This search looks for the pressure giving ZrO2 (P4_2/nmc) a density of 6.20 g/cm³, with a tolerance of 0.01 g/cm³. Each run is a PBEsol calculation in SIESTA. The set-up allows 0, 1.5, 3 and 6 GPa only, so any answer has to come from one of these.

First run at 1.5 GPa: 6.16 g/cm³.
Because pressure raises the density, and the current value is too low, 3 GPa is the setting to try next. It gives 6.20 g/cm³.
Inside the tolerance, so no further runs are needed. Two runs in all.